## Matching a wanted density within a set of crystals that contain copper

Here we search 11 crystals that contain copper for a density of 14.67 g/cm³, allowing 0.20 g/cm³. The calculations use PBE in VASP and treat one candidate at a time.

We already know the mean atomic mass of each crystal, and the table gives these values.

```
candidate,mean atomic mass (u)
GdZnCu (Imm2),95.39
CaCuSO (Cmcm),37.92
GaCu2BS4 (I-4),41.98
AlGa2InCu2O8 (Pm),38.31
LaCeNi5Cu5 (Amm2),74.19
Cu3BiS3 (P2_12_12_1),70.83
CuAuBr2 (P3m1),105.08
AlInCu2S4 (P-3m1),49.64
Li2CuGe (F-43m),37.51
Cu2AuPt (F-43m),129.79
Cu3AuCl4 (I4/mmm),66.18
```

Among crystals that contain copper, a higher mean atomic mass has mostly gone together with a higher density in earlier results. This helps us decide which candidate to try next.

The calculation for Cu3AuCl4 comes first and gives 5.89 g/cm³.

That lies below the target, so we look for a higher mean atomic mass. The choice is Cu2AuPt, whose mean atomic mass is 129.79 u, and the result is 14.61 g/cm³.

This is close enough to the target, so we have found the crystal in question.